Task: find the share of O replaced by S at which the mean nearest-neighbour distance of Sr2ZrHfO6 (I4/m) reaches 2.295 Å, within 0.020 Å. Calculations with LDA in Quantum ESPRESSO answer this. The available settings are 0, 33.3, 66.7, 83.3 and 100 %, and nothing in between can be run.

At 0 %, the first result is 2.156 Å. Already at an end of the range, the first run gave a value that is too low. That leaves settings on one side only. Next is 33.3 %, which gives 2.307 Å. Here the search ends, since the result is within the tolerance.